# Selecting from crystals that contain aluminium by formation energy

Which of the 12 crystals that contain aluminium reaches a formation energy of -1.7906 eV/atom, within 0.1000 eV/atom? To answer this, MACE-MPA-0 calculations in MACE 0.3.16 are run for one candidate at a time.

For each candidate, the mean nearest-neighbour distance is already known from earlier calculations:

| candidate | mean nearest-neighbour distance (Å) |
|---|---|
| AlInCd2O5 (P6_3/mmc) | 2.0673 |
| La4Al3GaO12 (R-3) | 2.0352 |
| Mg2AlIn3O8 (R-3m) | 2.0266 |
| AlGaO3 (R32) | 1.9109 |
| Al4AsN3 (Cm) | 1.9785 |
| LaAl2AsO6 (R32) | 1.9871 |
| TaAl5CuW (P4/mmm) | 2.6476 |
| Sc2AlBiO6 (R3) | 2.0194 |
| Mn3Al2Re (Amm2) | 2.4533 |
| Al2AsP (Pmn2_1) | 2.4008 |
| Al2CoNi (P4/mmm) | 2.4842 |
| Al3CuP2Se2 (P-4m2) | 2.3948 |

In earlier results for crystals that contain aluminium, the formation energy is mostly higher where the mean nearest-neighbour distance is larger. This is used to choose the next candidate.

1. The first candidate is Al3CuP2Se2, with a formation energy of -0.6096 eV/atom.
2. Too high. Next comes AlInCd2O5, whose mean nearest-neighbour distance is smaller, at 2.0673 Å, and its result is -1.8146 eV/atom.

Here the search stops, since this crystal meets the target within the tolerance.